Using PBE in Quantum ESPRESSO, we vary the pressure for YNi2B2C (I4/mmm) until its lattice parameter c comes to 10.357 Å, within 0.008 Å. The set of possible settings is limited to 0, 3, 6 and 9 GPa.

The first run, at 0 GPa, gives 10.419 Å.

The value so far is too high. Since pressure usually shortens the lattice parameters, the next run uses 6 GPa, which gives 10.308 Å.

A straight line through the last two runs reaches the target at about 3.4 GPa. The nearest available setting is 3 GPa, which gives 10.362 Å.

This result is close enough to 10.357 Å, so we stop here.